Finding the biaxial strain in the (0001) plane at which HfSiC2 (R3m) reaches a target mean nearest-neighbour distance

We look for the biaxial strain in the (0001) plane at which HfSiC2 (R3m) has a mean nearest-neighbour distance of 1.951 Å. A difference of 0.001 Å is allowed. The runs use LDA in VASP 6.6.1. The available settings are -0.5, 0, +0.5 and +1 %. Runs at any other setting are not possible.

We start at 0 %. The result is 1.954 Å.

From physics we know that stretching a crystal usually moves its atoms apart. The current value is too high, so we move to −0.5 %. The result is 1.951 Å. The result lies within the tolerance of the target value. We stop.